This section searches 12 crystals of space group Pm for a band gap of 0.450 eV, within 0.040 eV. Calculations are done individually with CP2K 2026.2, using LDA. Values of formation energy for each candidate, from earlier calculations, are listed below.

| candidate | formation energy (eV/atom) |
|---|---|
| Zn2CdHgSeS3 | -0.61 |
| Bi2Sb2Te2SeS3 | -0.22 |
| Si3Ge11Sn2 | 0.06 |
| Al4TeSeS2 | -0.67 |
| Zn2Hg2Te3Se | -0.30 |
| SbP3 | 0.11 |
| Zn4Te3Se | -0.47 |
| AlGa2InSb4 | -0.14 |
| ZnCd2HgS4 | -0.62 |
| Ga6As4PN | -0.31 |
| CoNi3Si3Ge | -0.49 |
| YMgGaSnN4 | -0.88 |

Among crystals of space group Pm, a higher formation energy has mostly been found together with a smaller band gap in earlier results. This trend is used to select candidates. For Si3Ge11Sn2, the first candidate, the calculated band gap is 0.000 eV. The result falls short of the target. The next candidate has a lower formation energy: Bi2Sb2Te2SeS3 (-0.22 eV/atom), which gives 0.444 eV. With this result the target of 0.450 eV is met. This is the crystal sought.